Among 11 crystals that contain titanium, a crystal with a volume per atom of 20.591 Å³, within 0.200 Å³, is sought. Calculations with PBE in VASP are carried out for one candidate after another.

The following table gives the known mean atomic mass of each candidate.

| candidate | structure | mean atomic mass (u) |
|---|---|---|
| HfTiGe2O6 | P4/mmm | 46.76 |
| SrCaTi2O6 | I-42m | 31.94 |
| SmTiFe11C | Imm2 | 58.90 |
| Hf3Ti4NbSi8 | Pmm2 | 65.28 |
| TiV2WN4 | Pmm2 | 48.70 |
| HfTi2TaSi4 | Pmm2 | 70.94 |
| Ti4GaBiC2 | P-6m2 | 61.77 |
| BaTiAl4Au4 | P4mm | 108.10 |
| ZrTiPb2O6 | P4mm | 64.95 |
| TiTaRu2 | P-6m2 | 107.74 |
| Hf2Ti3C5 | R-3m | 56.06 |

A trend known from earlier results for crystals that contain titanium was used: a higher mean atomic mass mostly goes with a larger volume per atom.

The calculation for the first candidate, TiV2WN4, yields 9.349 Å³.

With the result too low, BaTiAl4Au4 is taken next, as its mean atomic mass of 108.10 u is higher. It gives 20.649 Å³.

The target of 20.591 Å³ is matched within the tolerance by this crystal, and the search was closed after two runs.